Aim: find which of 9 crystals of space group I-4m2 has a Young's modulus of 177.87 GPa, within 6.00 GPa. The Young's modulus is calculated with MACE-MPA-0 in MACE 0.3.16, one candidate at a time.

The candidates and their volume per atom, as known from earlier calculations, are as follows.

\begin{tabular}{lr}
\hline
candidate & volume per atom (Å³) \\
\hline
YTaSi2O8 & 11.4 \\
HfGeO4 & 12.6 \\
BaCuRuAs2 & 21.5 \\
ThHfSi2O8 & 12.4 \\
LaTaSi2O8 & 12.1 \\
LuNbSiGeO8 & 11.6 \\
ScTaSi2O8 & 10.8 \\
ErCoAgB2 & 12.5 \\
In2CuSbSe2 & 28.9 \\
\hline
\end{tabular}

Among crystals of space group I-4m2, a larger volume per atom mostly goes with a lower Young's modulus, according to earlier results. We use this to choose the next candidate.

In2CuSbSe2 is calculated first. The Young's modulus is 46.93 GPa. The last result is too low, so the search moves to a smaller volume per atom. BaCuRuAs2 (21.5 Å³) gives 69.46 GPa. The result is too low. Next is a crystal with a smaller volume per atom: ThHfSi2O8, with 12.4 Å³. It gives 179.96 GPa. This is the crystal we were looking for. No further candidate is needed.